Searching crystals that contain vanadium for one with the wanted Young's modulus

Here is how I searched 8 crystals that contain vanadium for a Young's modulus of 243 GPa, to within 3 GPa. Each candidate was calculated separately with SevenNet-l3i5 in SevenNet.

The table below lists the volume per atom of each candidate, which I took from earlier calculations.

| candidate | volume per atom (Å³) |
|---|---|
| TaVC2 (P4/mmm) | 10.387 |
| TiVSi4 (F222) | 13.284 |
| HfTi2VO8 (P-1) | 11.099 |
| VWSi3Ge (P4mm) | 13.570 |
| VWC (P3m1) | 11.945 |
| TaV2C3 (P-6m2) | 11.741 |
| Y2V2AlSb (Amm2) | 22.018 |
| VMo2Si6 (Fmmm) | 13.376 |

The choice was guided by earlier results on crystals that contain vanadium: those with a larger volume per atom mostly have a lower Young's modulus.

The first candidate was TiVSi4. Its Young's modulus is 175 GPa. That was too low. I tried TaVC2 next, with a volume per atom of 10.387 Å³, which is smaller, and found 394 GPa. Joining the last two results with a straight line, I expected the target at a volume per atom of roughly 12.384 Å³. So I took VWC (11.945 Å³) and got 241 GPa. So this is the crystal I was looking for, and I stopped after three runs.